The question is which of 11 crystals that contain magnesium has an effective electron mass of 0.12 mₑ, within 0.03 mₑ. I calculated the effective electron mass one candidate at a time with revTPSS in VASP. The crystal structures come from a prior PBE relaxation. Earlier calculations give the minimum direct gap of each candidate, listed in the table below.

<table>
<tr><th>candidate</th><th>minimum direct gap (eV)</th></tr>
<tr><td>Mg3Ga2N4 (C2/c)</td><td>1.33</td></tr>
<tr><td>Mg2SiSnN4 (C2)</td><td>2.14</td></tr>
<tr><td>MgZn2O3 (P3m1)</td><td>1.14</td></tr>
<tr><td>Mg3Sc2N4 (C2/c)</td><td>1.71</td></tr>
<tr><td>RbLaMgMoO6 (F-43m)</td><td>2.05</td></tr>
<tr><td>MgTiO3 (C2/m)</td><td>3.02</td></tr>
<tr><td>Mg2SiSnAs4 (C2)</td><td>1.06</td></tr>
<tr><td>Mg3Al2N4 (C2/c)</td><td>2.67</td></tr>
<tr><td>NaLaMgMoO6 (F-43m)</td><td>1.98</td></tr>
<tr><td>Mg2TeSe (P-6m2)</td><td>1.58</td></tr>
<tr><td>MgGe2PbN4 (Cm)</td><td>1.39</td></tr>
</table>

Earlier results for crystals that contain magnesium suggest that the effective electron mass is mostly larger when the minimum direct gap is larger. That guided my choice.

First I calculated RbLaMgMoO6 and got 1.01 mₑ. This is too high, so a crystal with a smaller minimum direct gap is next: MgGe2PbN4, with 1.39 eV. It gives 0.56 mₑ. With the value too high, the next candidate is Mg2SiSnAs4, with a smaller minimum direct gap (1.06 eV). It yields 0.10 mₑ. So this is the crystal I was looking for.